Here we search 17 elemental crystals for one with a c-axis Drude plasma energy of 5.243 eV, with a tolerance of 0.300 eV. Each step is a PBEsol calculation in VASP for a single candidate. Before we start, it helps to look at the Fermi velocity of each candidate, which is known from earlier calculations.

```
candidate,mean Fermi velocity (×10⁵ m/s)
K (hcp),7.901
Sn (hcp),12.479
Pt (R-3m),3.470
Li (bcc),8.327
Li (R-3m),7.685
Y (R-3m),2.728
La (P6_3/mmc),3.022
Os (hcp),7.955
Al (I4_1/amd),13.805
Ru (R-3m),5.479
Pt (I4/mmm),6.730
Pd (R-3m),2.355
Ag (R-3m),13.180
Ag (P6_3/mmc),13.531
Lu (R-3m),2.760
Pt (P6_3/mmc),3.363
Ca (hcp),3.277
```

Earlier results tell us something helpful about elemental crystals: those with a higher Fermi velocity mostly have a higher c-axis Drude plasma energy. We let this guide the search.

Starting with Ca, we get a c-axis Drude plasma energy of 3.801 eV. Since the value falls short, we look for a higher Fermi velocity. Ru has 5.479 ×10⁵ m/s, and its result is 5.384 eV. We are now close enough to the target of 5.243 eV, and this crystal is the one we wanted.